A search of crystals of space group I4/mmm for a specified transverse speed of sound

Among 16 crystals of space group I4/mmm, one is sought whose transverse speed of sound equals 2.18 km/s within 0.10 km/s. The candidates are calculated one after the other with MACE-MPA-0+D3(BJ) in MACE. Earlier calculations provide the mean nearest-neighbour distance for every candidate, as shown below.

| candidate | mean nearest-neighbour distance (Å) |
|---|---|
| Mg3Zn2Se5 | 2.6775 |
| Cs2Pb2BrCl5 | 3.0892 |
| Sr2Ca2As2O | 2.6221 |
| BaLi2Ta2O7 | 2.0601 |
| Y7ScIn4N12 | 2.3676 |
| Ge | 2.4555 |
| Sr4Sb2O | 2.8226 |
| La2ZnO4 | 2.1378 |
| Ba4Hf2TiSnO12 | 2.2072 |
| Ba5CaSb2N2 | 2.8452 |
| Sc2Al2InN5 | 2.0149 |
| YBiSbBrO4 | 2.3308 |
| Cs2Pb2Br5Cl | 3.1665 |
| Ba3Pb2O7 | 2.3094 |
| C | 1.5213 |
| Li2PtH4 | 1.8115 |

The choice is guided by earlier results for crystals of space group I4/mmm: where the mean nearest-neighbour distance is larger, the transverse speed of sound mostly takes a smaller value.

For Sc2Al2InN5, the first candidate, the calculation gives 5.19 km/s.

The value is too high. Taking Mg3Zn2Se5 next, whose mean nearest-neighbour distance is 2.6775 Å and thus larger, gives 2.96 km/s.

A straight line through the last two results puts the target at a mean nearest-neighbour distance of about 2.9093 Å. Of the crystals left, Ba5CaSb2N2 comes nearest, with 2.8452 Å. It gives 2.15 km/s.

This crystal therefore satisfies the condition, and the search ends after three runs.